The question here is at which biaxial strain in the (001) plane the density of ZrNb2Pb3O9 (P4/mmm) reaches 8.639 g/cm³, within 0.020 g/cm³. Calculations with r2SCAN in VASP answer it. Since the calculations can only be done at -2, -1, 0, +1 and +2 %, the question really comes down to which of these settings gets closest.

At 0 %, the starting point, the result is 8.415 g/cm³. The current result is too low, and stretching a crystal usually lowers its density. Putting those two together, the next setting to try was -2 %. It gave 8.643 g/cm³. That is within the tolerance, so the search stops here.